My aim was to find the biaxial strain in the (0001) plane for which the mean nearest-neighbour distance of Ga2Ge3Te6 (R3m) comes to 2.858 Å with an accuracy of 0.002 Å. I did this with vdW-DF-cx in SIESTA 5.4.2. Only -2, -1, 0, +1 and +2 % could be used as settings in my runs.

The first calculation was at -2 %, and the result was 2.811 Å. The value so far was too low. Since stretching a crystal usually moves its atoms apart, I moved to 0 %, which gave 2.831 Å. Using the last two runs for a linear estimate, I expected the target at roughly +2.7 %. At +2 %, the closest setting I had, the result was 2.857 Å. That is close enough to the target of 2.858 Å, and the search ended after three runs.